The aim was to find the pressure at which FeC5O5 (C2/c) attained a band gap of 3.655 eV within 0.007 eV. Calculations were performed with r2SCAN+rVV10 in the unnamed code. Only the settings 0, 2, 4 and 6 GPa were available for the calculations.

A first calculation was performed at 4 GPa and yielded 3.672 eV.

The value so far was too high, so a second calculation was performed at 0 GPa to determine the direction. This gave 3.826 eV.

Since the last change led away from the target, we reversed the direction to 6 GPa and obtained 3.636 eV.

No setting satisfied the tolerance. The target of 3.655 eV fell between the results for 4 GPa and 6 GPa, which are neighbours among the available settings. 4 GPa gave the nearest value, 3.672 eV. A straight-line interpolation between the two results reached the target at about 4.9 GPa.